# Search among crystals of the CsCl type for a target lattice parameter a

Search over 11 crystals of the CsCl type for a lattice parameter a of 3.256 Å, to within 0.010 Å. Calculations: WC in SIESTA, one crystal at a time.

The table gives the mean atomic mass of every candidate, already known before the search.

| candidate | mean atomic mass (u) |
|---|---|
| ZrRu | 96.1 |
| MnZn | 60.2 |
| TiRu | 74.5 |
| FeRh | 79.4 |
| AgAu | 152.4 |
| MgPd | 65.4 |
| AuPt | 196.0 |
| CoW | 121.4 |
| BaCa | 88.7 |
| ZnNi | 62.0 |
| HfRu | 139.8 |

Within crystals of the CsCl type, earlier results suggest that a higher mean atomic mass mostly means a larger lattice parameter a. Candidates picked with that in mind. Began with TiRu and got 3.057 Å. Since the last result is too low, tried ZrRu (a higher mean atomic mass, 96.1 u) and got 3.242 Å. Going to a higher mean atomic mass because the value is too low: HfRu, mean atomic mass 139.8 u, result 3.214 Å. This went the wrong way. HfRu does not follow the rule, so there is more to it than the mean atomic mass. Search continues. Since the last result is too low, tried AgAu (a higher mean atomic mass, 152.4 u) and got 3.253 Å. This crystal meets the target of 3.256 Å. Search ended after four runs.